The aim is to find the biaxial strain in the (0001) plane at which YScN2 (P3m1) has a density of 5.37 g/cm³, within 0.01 g/cm³. Each run is a PBEsol calculation in VASP. No settings other than -1, 0, +1 and +2 % can be run.

The first run, at +1 %, gives 5.20 g/cm³. The result so far is too low, and stretching a crystal usually lowers its density. This points to -1 %. Result: 5.36 g/cm³. This is within the tolerance, and the search ends after two runs.